## Adjusting the strain along [1-100] under uniaxial stress to obtain a given volume per atom in CrNiSe2 (P-3m1)

At which strain along [1-100] under uniaxial stress does the volume per atom of CrNiSe2 (P-3m1) come to 15.507 Å³, within 0.006 Å³? I answered this with calculations using PBEsol in the unnamed plane-wave code. Only -0.8, 0, +0.8 and +1.6 % can be used as settings.

At +1.6 %, the first calculation yields 15.595 Å³.

At this point the result was too high. It is known that stretching a crystal usually gives it more volume, so the next run used 0 % and gave 15.510 Å³. That is close enough to the target of 15.507 Å³, and no further runs were needed.